Task: find the share of Na replaced by Li at which the mean nearest-neighbour distance of Na4B2O5 (C2/c) reaches 1.6467 Å, within 0.0080 Å. Calculations with PBE in VASP. Runs are available only at 0, 12.5, 50, 87.5 and 100 %.

Start at 87.5 %. Result: 1.5990 Å. Too low. One run does not show the direction, so a second run at 100 %: 1.5857 Å. From a linear fit to the last two runs, target near 43 %. Closest setting 50 % gives 1.6488 Å. This is within the tolerance around the target of 1.6467 Å, so the search ends here after three runs.